The task is to find, among 13 crystals of three elements, one with a maximum zone-centre phonon frequency without LO shift of 469.28 cm⁻¹ ± 20.00 cm⁻¹. The candidates are calculated one after another with PBE in GPAW. The following table gives the known mean atomic mass of every candidate.

| candidate | mean atomic mass (u) |
|---|---|
| SnPbTe3 (R3m) | 142 |
| GaAlN2 (P3m1) | 31 |
| NbSiC2 (P3m1) | 36 |
| MgGeN2 (P3m1) | 31 |
| NaCuI2 (P4/mmm) | 85 |
| KInTe2 (I4/mcm) | 102 |
| BaCaO2 (P-6m2) | 52 |
| RbTl2Bi (Heusler) | 176 |
| ZrSnO4 (Cmmm) | 46 |
| YNiBi (half-Heusler) | 119 |
| In2TeS (Pmn2_1) | 97 |
| Mg2TeSe (P-6m2) | 64 |
| SnPbTe2 (R-3m) | 145 |

For crystals of three elements, earlier results suggest that a higher mean atomic mass usually comes with a lower maximum zone-centre phonon frequency without LO shift, so the choice follows that trend.

1. First, SnPbTe2 is calculated, with a maximum zone-centre phonon frequency without LO shift of 104.30 cm⁻¹.
2. Since the value falls short of the target, we turn to a crystal with a lower mean atomic mass, NaCuI2 (85 u). Its result is 176.19 cm⁻¹.
3. The last value is too low. Choosing a lower mean atomic mass leads to GaAlN2, with a mean atomic mass of 31 u, which gives 697.78 cm⁻¹.
4. A linear estimate places the target near a mean atomic mass of 55 u. The next candidate is BaCaO2 (52 u), the closest of those remaining, with a result of 456.34 cm⁻¹.

With a result this close to 469.28 cm⁻¹, this crystal is the one looked for, and the search is complete.